### Target lattice parameter a for Nb2N (P-31m): search over share of Nb replaced by Ta

At which share of Nb replaced by Ta does the lattice parameter a of Nb2N (P-31m) come to 5.3250 Å, within 0.0010 Å? Calculations with PET-MAD-S 1.6 in UPET 0.3.1 are used to answer this. Calculations are available only at the following settings: 0, 33.3, 50, 83.3 and 100 %.

At 33.3 %, the first run yields 5.3178 Å. The value is too low. One run does not indicate the direction, so a second run follows at 0 %, giving 5.3246 Å. The result agrees with the target of 5.3250 Å within the tolerance, so no further runs were made.